A target band gap among crystals that contain magnesium

Among 11 crystals that contain magnesium, we look for one whose band gap is 0.8 eV, allowing 0.2 eV. Each candidate's band gap is calculated in turn using LDA (VWN) in FLEUR. The calculations use crystal structures that had already been relaxed with another method, HSE06.

The following list gives the known mean atomic mass for all candidates.

\begin{tabular}{lrr}
\hline
candidate & structure & mean atomic mass (u) \\
\hline
MgO & rock salt & 20 \\
Mg2SiSnAs4 & I-4 & 62 \\
MgF2 & rutile & 21 \\
MgSnAs2 & I-42d & 73 \\
Mg2Si & antifluorite & 26 \\
MgSe & wurtzite & 52 \\
Mg5ZnTe6 & P-31m & 79 \\
Mg2C & antifluorite & 20 \\
MgPb2SeS2 & P-3m1 & 97 \\
MgO2 & Pa-3 & 19 \\
MgSiAs2 & I-42d & 51 \\
\hline
\end{tabular}

For crystals that contain magnesium, earlier results indicate that the mean atomic mass and the band gap mostly move in opposite directions, with a higher mean atomic mass going with a smaller band gap. We let this guide the search. The search starts with MgSnAs2, for which the result is 0.4 eV. Since the result is below the target, we turn to a crystal with a lower mean atomic mass, namely Mg2SiSnAs4 (62 u). It gives 0.9 eV. We have therefore found the crystal in question and can stop here.